Crystals of space group Pmn2_1: picking a crystal with the desired minimum optical phonon frequency

The question is which of these 14 crystals of space group Pmn2_1 has a minimum optical phonon frequency of 98.27 cm⁻¹, within 4.00 cm⁻¹. The minimum optical phonon frequency is calculated with PET-OMat-S+D3(BJ) in UPET, one candidate at a time. Earlier calculations give the volume per atom for every candidate, listed below.

| candidate | volume per atom (Å³) |
|---|---|
| BiSbSe2I2 | 31.27 |
| ScNbSi2 | 16.02 |
| TaIrS4 | 18.64 |
| Al2AsP | 21.45 |
| WMoSe3S | 19.26 |
| WMoTeSe3 | 21.07 |
| CsRbPb2I6 | 43.38 |
| Sb2S2IBr | 27.50 |
| SnO | 18.08 |
| CsRbPb2Cl6 | 32.10 |
| WMoTe2Se2 | 22.97 |
| MgMnTe2 | 31.81 |
| FeTeS | 16.76 |
| BiSbS2I2 | 29.34 |

In earlier results for crystals of space group Pmn2_1, the volume per atom and the minimum optical phonon frequency mostly move in opposite directions. A larger volume per atom therefore points to a lower minimum optical phonon frequency, and that guides the choice.

1. I started with CsRbPb2I6 and got a minimum optical phonon frequency of 17.59 cm⁻¹.
2. The result is below the target, so I moved to a crystal with a smaller volume per atom, namely Sb2S2IBr at 27.50 Å³. It gives 30.03 cm⁻¹.
3. Too low. The next candidate is ScNbSi2, whose volume per atom is smaller at 16.02 Å³, and it gives 148.07 cm⁻¹.
4. Drawing a straight line through the last two results gives a volume per atom of roughly 20.86 Å³. The closest remaining match is WMoTeSe3 at 21.07 Å³, with a result of 23.61 cm⁻¹.
5. The straight line through the two most recent results crosses the target at a volume per atom of about 18.04 Å³. SnO, at 18.08 Å³, is the closest candidate left and gives 97.78 cm⁻¹.

That matches the target within the tolerance, so the search stops with this crystal.